## Search among films that contain tellurium for a crystal with a given ionisation energy

Among 15 films that contain tellurium, we look for one with an ionisation energy of 5.00 eV within 0.05 eV, calculating candidates one at a time with PBEsol in VASP. All crystal structures were relaxed beforehand with PBE. Previously calculated band gaps of the candidates are given in the table below.

| candidate | crystal structure | film | band gap (eV) |
|---|---|---|---|
| Zn4CdTe5(100) | I-4m2 | 6.6 Å | 1.54 |
| CaTiTeO2(11-20) | P3m1 | 5.5 Å | 0.77 |
| TlAgTe(010) | Pnma | 9.9 Å | 1.20 |
| Ge3TeSeS(010) | Cm | 10.0 Å | 0.69 |
| Zn3Te2S(100) | I-4m2 | 4.2 Å | 1.75 |
| ZnCdHgTe3(010) | Cm | 9.2 Å | 1.08 |
| Cd5Te2Se2S(11-20) | R3m | 8.9 Å | 1.28 |
| Bi2TeO2(101) | I4/mmm | 11.5 Å | 0.54 |
| Ga4TeSe5(010) | – | 12 Å, Te at the surface | 1.11 |
| Sn4PbTe5(110) | I4/mmm | 9.7 Å | 0.40 |
| Ge2TeS(010) | Cm | 6.0 Å | 0.79 |
| GaInTeSe(100) | C2 | 12.7 Å | 0.76 |
| ZnTe(11-20) | wurtzite | 8.7 Å | 1.97 |
| Cd2TeSe(11-20) | R3m | 9.1 Å | 1.26 |
| Pb3Te2S(10-10) | P-3m1 | 15.6 Å | 0.52 |

Since earlier results for films that contain tellurium show that a larger band gap mostly goes with a higher ionisation energy, the choice follows this trend.

We start with ZnCdHgTe3(010), whose ionisation energy comes out as 5.21 eV. Being too high, the result calls for a smaller band gap. Ge2TeS(010), with 0.79 eV, gives 5.06 eV. Linearly, the last two results point to a band gap of about 0.67 eV. Among the remaining candidates, Ge3TeSeS(010) (0.69 eV) is closest. It gives 5.02 eV. The search therefore ends here, with this crystal as the one sought.